At which biaxial strain in the (001) plane does the strain normal to the plane of YScAl4N6 (Cm) come to -2.0 %, within 0.2 %? This was determined from PET-MAD-S 1.6 calculations performed in UPET. Runs are available at -1.5, -0.75, +0.75 and +1.5 % and at no other settings.

We began at +1.5 %, which yielded -2.4 %.
It is known that a crystal that is stretched in a plane usually gets thinner across it. With the current value too low, the search moved to +0.75 %, where the result was -1.3 %.
No setting met the tolerance. The target of -2.0 % lies between the results for +0.75 % and +1.5 %, which are neighbouring settings, but neither result is close enough. The nearer of the two is +1.5 %, with -2.4 %, and linear interpolation between them places the target at about +1.23 %.